The task is to find, among 11 germanium-doped crystals, one whose substitution energy is -1.068 eV to within 0.100 eV. Each candidate is calculated in turn with PBE in CP2K 2026.2.

Before the search, we gather the change in volume per atom of each candidate from earlier calculations into a table.

| candidate | crystal structure | defect | change in volume (%) |
|---|---|---|---|
| Na3AsS4 | I-43m | Ge-doped, cell of 32 atoms | -0.611 |
| GaInAs2 | P-4m2 | Ge-doped, cell of 32 atoms | -0.415 |
| Cu3SbSe4 | I-42m | Ge-doped, cell of 32 atoms | -1.866 |
| Al2Ga2SiO8 | C2/m | Ge-doped, cell of 26 atoms | 1.613 |
| Al2PN | P3m1 | Ge-doped, cell of 36 atoms | 1.846 |
| In5As2P3 | R3m | Ge-doped, cell of 30 atoms | -0.054 |
| Al2SbP | R3m | Ge-doped, cell of 28 atoms | -1.894 |
| SnSiO4 | P2_1 | Ge-doped, cell of 36 atoms | -2.224 |
| Lu4P2S3 | P-6m2 | Ge-doped, cell of 27 atoms | 1.466 |
| AlInCdO4 | R3m | Ge-doped, cell of 28 atoms | 1.953 |
| PdRuSi4 | R-3m | Ge-doped, cell of 24 atoms | 1.019 |

We can be guided by a trend seen before in germanium-doped crystals: those with a larger change in volume per atom mostly have a higher substitution energy.

1. We start with Ge-doped AlInCdO4. The calculation gives 3.989 eV.
2. The result is above the target. The next candidate should have a smaller change in volume per atom, so we take Ge-doped SnSiO4 (-2.224 %) and obtain -1.038 eV.

This is the crystal we were looking for, so the search ends after two runs.